## A target transverse speed of sound sought within crystals of space group P6_222

From a set of 9 crystals of space group P6_222, a crystal with a transverse speed of sound of 4.919 km/s (tolerance 0.100 km/s) is sought. The calculations are carried out with PBE in VASP 6.6.1, for one candidate at a time. The following table lists the volume per atom of the candidates, taken from previous calculations.

```
candidate,volume per atom (Å³)
WPb2,22.8
WSn2,19.9
WSi2,13.6
VSi2,12.8
ZnTe,26.6
SiO2,14.0
MoPb2,22.7
MoSi2,13.5
TiO2,20.2
```

Among crystals of space group P6_222, earlier results indicate that a larger volume per atom mostly goes with a lower transverse speed of sound. The choice of candidates follows this trend. ZnTe is taken as the starting candidate, and its transverse speed of sound is found to be 2.064 km/s. This lies below the target. With its smaller volume per atom of 13.6 Å³, WSi2 is calculated next and gives 3.889 km/s. With the value too low, VSi2 is chosen next for its smaller volume per atom of 12.8 Å³. The calculation returns 5.655 km/s. That is too high, so the next candidate has a larger volume per atom: MoSi2, at 13.5 Å³. It gives 4.909 km/s. With this result inside the tolerance, the crystal sought has been found after four runs.